At which pressure does the change in volume per atom of Al5BN6 (P3m1) reach -3.332 %, within 0.200 %? Calculations with PBEsol in VASP 6.6.1 answer this. The calculations are limited to 2.5, 5, 7.5 and 10 GPa.

At 10 GPa, the starting value is -4.197 %.
With the first run at an extreme setting and its value too low, the search can only continue to one side. 7.5 GPa gives -3.226 %.
The result is within tolerance, which ends the search after two runs.